Using VASP 6.6.1 and PBEsol, we sought the pressure at which the mean nearest-neighbour distance of FeSi (P2_13) comes to 2.237 Å, with a tolerance of 0.002 Å. We can run at 0, 4, 8 and 12 GPa and at no other setting.

Starting at 0 GPa, we obtain 2.260 Å.
4 GPa is run next, because the value is too high and pressure usually brings the atoms closer together. It gives 2.251 Å.
From a straight line through the last two runs, the estimate is 10.2 GPa. The run at 12 GPa, nearest to it, gives 2.234 Å.
The target lies between the results at 4 GPa and 12 GPa, so the next run is at 8 GPa. It gives 2.242 Å.
Between the neighbouring settings 8 GPa and 12 GPa the result passes 2.237 Å, but neither lies within tolerance. The best available is 12 GPa, giving 2.234 Å. A linear estimate places the target at about 10.5 GPa.